## The density of Cs2TiCl6 (Fm-3m) as a function of pressure

For Cs2TiCl6 (Fm-3m), the density depends on the pressure. We look for the setting that gives 3.668 g/cm³, within 0.040 g/cm³, using PET-OMat-S+D3(BJ) in UPET. Not every setting can be computed. The runs are limited to 0, 1.5, 3, 4.5 and 6 GPa.

The search begins at 0 GPa, and this run gives 3.234 g/cm³. Here the result is too low. Since pressure raises the density, we can tell where to look rather than guess. The next run uses 1.5 GPa, and it yields 3.536 g/cm³.

The direction was right and the step too short. A run further on, at 3 GPa, gives 3.749 g/cm³. No available setting meets the target. Between the neighbours 1.5 GPa and 3 GPa the result crosses 3.668 g/cm³, but both miss it by more than the tolerance. The nearer one is 3 GPa, which gives 3.749 g/cm³. Drawing a straight line between them, we would expect the target at about 2.4 GPa.